Which crystal has a Debye temperature of 342.78 K, within 10.00 K? There are 12 crystals of space group P4/mmm that contain aluminium to choose from. We calculate the Debye temperature for one at a time, with PET-OMat-S in UPET.

The table lists the volume per atom for each candidate. These values come from earlier calculations.

| candidate | volume per atom (Å³) |
|---|---|
| ZrAlC2 | 11.7 |
| Al3CuRu2 | 13.5 |
| AlSnAsSe | 22.9 |
| HfZn2Al | 16.5 |
| LaAl2BiO6 | 11.0 |
| AlTlSeS | 23.4 |
| Al2CuAg | 15.2 |
| AlCo2Ir | 12.2 |
| TiAl | 16.2 |
| MnAl2W | 14.5 |
| Al6CoNi4Pt | 12.4 |
| Al6PtRh4Ir | 13.8 |

To choose, we look at earlier results for crystals of space group P4/mmm that contain aluminium. There, a lower Debye temperature mostly goes with a larger volume per atom. Start with ZrAlC2. Its Debye temperature is 674.83 K. We are too high. A crystal with a larger volume per atom should help. AlSnAsSe has 22.9 Å³ and gives 302.77 K. Too low. We move to a smaller volume per atom and choose HfZn2Al (16.5 Å³). This gives 341.91 K. This crystal is the one we were looking for.